### Finding the biaxial strain in the (001) plane that gives NbW2 (I4/mmm) a target mean nearest-neighbour distance

I wanted to find the biaxial strain in the (001) plane at which the mean nearest-neighbour distance of NbW2 (I4/mmm) reaches 2.7531 Å, within 0.0020 Å, using PBE calculations in VASP 6.6.1. In this setup, runs are possible only at -1.6, -0.8, 0, +0.8 and +1.6 %.

Starting point: 0 %, result 2.7701 Å. The value so far is too high. Since stretching a crystal usually moves its atoms apart, I moved to -1.6 %, which gave 2.7519 Å.

The result lies within the tolerance of the target, so no further runs are needed. The exact target of 2.7531 Å corresponds to roughly -1.495 %, interpolated between the runs.